This page tracks a search: what pressure brings the volume per atom of LiCuPbN2 (P-4m2) to 12.31 Å³, to within 0.06 Å³? The calculations use PBEsol in VASP. We pick the answer from 0, 4, 8 and 12 GPa, because those are the only settings we can run.

Our first run uses 0 GPa and returns 12.80 Å³. With the value too high, we turn to 4 GPa, because pressure lowers the volume per atom. This run gives 12.33 Å³. This meets the target of 12.31 Å³ within the tolerance, which ends the search after two runs.